# Matching a wanted electronic permittivity among crystals of space group P-3m1

To find which of 12 crystals of space group P-3m1 reaches an electronic permittivity of 4.87, to within 0.20, the candidates go through PBEsol calculations in Quantum ESPRESSO one at a time.

The table shows the minimum direct gap for every candidate, taken from earlier calculations.

```
candidate,minimum direct gap (eV)
CaBe2N2,2.86
Y2InN3,1.92
KTlI2,2.79
Sc2Ga3InN6,1.69
Mg3P2,1.76
SrCa2Se3,2.73
Ca2HN,1.80
La2O3,3.88
SrCa2S3,2.89
K2PdC2,1.36
KAu3Se2,1.37
SrCa2Te3,2.35
```

A pattern from earlier results for crystals of space group P-3m1 helps here: those whose minimum direct gap is larger mostly have an electronic permittivity that is lower.

1. Calculated first, KAu3Se2 yields an electronic permittivity of 8.33.
2. The result is too high. Aiming lower, we pick a candidate with a larger minimum direct gap, namely SrCa2Se3 with 2.73 eV, and obtain 5.71.
3. The last two results, taken along a straight line, suggest a minimum direct gap of about 3.17 eV. Among the remaining candidates, SrCa2S3 with 2.89 eV lies closest. Its result is 5.10.
4. Since the result is too high, the search turns to La2O3, whose minimum direct gap is larger at 3.88 eV. Its result is 4.86.

This crystal meets the target, and the search stops here.